The question is which strain along [010] under uniaxial stress gives Co5RuW2 (Amm2) a transverse strain of -0.9 %, allowing a deviation of 0.1 %. I answer it with VASP, at the PBEsol level. Only the settings -3, -1.5, +1.5 and +3 % are open to calculation.

The first run, at -1.5 %, gives 0.4 %.

Because a crystal that is stretched in one direction usually shrinks across it, a value that is too high tells me which side to search. I choose +3 % and obtain -0.8 %.

This meets the target of -0.9 % within the tolerance, so no further run is needed.